Finding the shear strain between [100] and [001] that gives Si2GeSn (Pmm2) a chosen mean nearest-neighbour distance

This search looks for the shear strain between [100] and [001] that gives Si2GeSn (Pmm2) a mean nearest-neighbour distance of 2.436 Å. The tolerance is 0.001 Å. Each run uses PBEsol in VASP 6.6.1. The search is limited to 0, +1.5, +3 and +4.5 %. Runs cannot be made at any other setting.

A first calculation at 0 % gives 2.448 Å. The first run used the setting at one end of the range. Its value was too high. Only settings on one side remain. The next run uses +3 %. It gives 2.440 Å. A straight line through the last two runs reaches the target at about +4.5 %. The nearest available setting is +4.5 %. It gives 2.436 Å. This is within the tolerance. The search ends.